One candidate at a time, PET-OMAD-S calculations in UPET give the transverse speed of sound of 10 crystals of three elements, until one reaches 4.46 km/s within 0.10 km/s.

Known from earlier work, the mean nearest-neighbour distance of each candidate is shown below.

| candidate | structure | mean nearest-neighbour distance (Å) |
|---|---|---|
| PdPtSe4 | Pca2_1 | 2.527 |
| InAgAu2 | P3m1 | 2.860 |
| Cd2TeS | P3m1 | 2.598 |
| Hf2SiGe | Pmmm | 2.709 |
| Pt6Si2Ge | P-6 | 2.454 |
| Si5SnN8 | I-4 | 1.758 |
| SiGe2Pb | I-42d | 2.491 |
| Zr3CN2 | Immm | 2.286 |
| GaIn3Sb4 | R3m | 2.754 |
| AlGaBi2 | P4/mmm | 3.219 |

For crystals of three elements, previous calculations show a trend: as the mean nearest-neighbour distance rises, the transverse speed of sound mostly falls. A larger mean nearest-neighbour distance therefore suggests a lower transverse speed of sound.

First comes SiGe2Pb, whose transverse speed of sound is 2.10 km/s. The result is below the target. We turn to Si5SnN8, whose mean nearest-neighbour distance is smaller at 1.758 Å, and obtain 5.08 km/s. The last value is too high. A larger mean nearest-neighbour distance points to Zr3CN2, at 2.286 Å, which gives 4.49 km/s. With a value this close to the target of 4.46 km/s, this crystal is the answer, found after three runs.